**Target band gap of Sn4TeSeS2 (Pm) via control of biaxial strain in the (001) plane**

Target: band gap of Sn4TeSeS2 (Pm) equal to 0.5 eV, tolerance 0.1 eV. Variable: biaxial strain in the (001) plane. Method: mBJ. Program: VASP. The geometries are those obtained from an earlier relaxation with rVV10. Runs are available only at the following settings: -2.4, 0, +1.2 and +2.4 %.

The initial calculation at 0 % yields 0.8 eV. This is above the target. One run does not show in which direction to move, so a second run is made at +2.4 %. It gives 1.0 eV. Assuming a linear dependence between the last two runs gives -3.6 %. The closest setting available, -2.4 %, yields 0.5 eV. This meets the target within the tolerance, which concludes the search.